Aim: among 11 crystals that contain potassium, find one with a band gap of 1.028 eV, within 0.100 eV. Candidates are calculated one by one with PW91 in SIESTA. The geometries used here were relaxed with PBE beforehand.

The mean atomic mass of each candidate is already known:

```
candidate,structure,mean atomic mass (u)
KLuTeSe,Pmm2,105.2
KAlF4,I-4m2,23.7
K2NaCrF6,Fm-3m,26.7
K2NaWF6,Fm-3m,39.9
K3SbTe4,R3c,93.7
K2BaSi4,Ima2,46.8
K2TaNbO6,P-31c,44.8
KNaLa2Sn4O12,Pmm2,50.3
KLaSn2O6,Amm2,51.1
Rb2KCrF6,Fm-3m,37.6
KCrSe2,R-3m,62.3
```

For crystals that contain potassium, earlier results suggest that the band gap is mostly smaller where the mean atomic mass is higher, so the choice follows the mean atomic mass.

1. First up is Rb2KCrF6, at 2.473 eV.
2. To come down, the next choice is KCrSe2, whose mean atomic mass of 62.3 u is higher. It gives 0.914 eV.
3. A straight line through the last two results puts the target at a mean atomic mass of about 60.5 u. Of those left, KLaSn2O6 comes nearest (51.1 u) and gives 0.896 eV.
4. Against the rule of thumb, KLaSn2O6 lands further from the target. The mean atomic mass alone does not decide the result, and the search continues. Since the result falls short of the target, the next candidate is chosen with a lower mean atomic mass. This is K2BaSi4, with a mean atomic mass of 46.8 u, and its calculation yields 1.169 eV.
5. The result is too high. Next comes KNaLa2Sn4O12, whose mean atomic mass is higher (50.3 u). It gives 0.987 eV.

With this result the search has found its crystal, after five runs.